**Finding the biaxial strain in the (0001) plane that gives InAlSb2 (P3m1) a chosen minimum direct gap**

We want to know at which biaxial strain in the (0001) plane the minimum direct gap of InAlSb2 (P3m1) reaches 0.705 eV, within 0.010 eV. We answer this with HSE06 calculations in PySCF 2.15.1. The structures were not relaxed with the method used for these calculations. They come from an earlier relaxation with PBE. Runs are available at -1.2, 0, +1.2 and +2.4 % and at no other settings.

The first run, at 0 %, gives 0.749 eV.
That is above the target. To learn which way to go we need a second point, and at -1.2 % the result is 0.786 eV.
Fitting a straight line through the last two runs, we expect the target near +1.4 %. The closest setting available is +1.2 %, and there the result is 0.680 eV.
No setting reaches the target of 0.705 eV. It lies between the results for the neighbouring settings 0 % and +1.2 %, but neither is within the tolerance. The closest is +1.2 %, with 0.680 eV. A straight line between the two results would reach the target at about +0.8 %.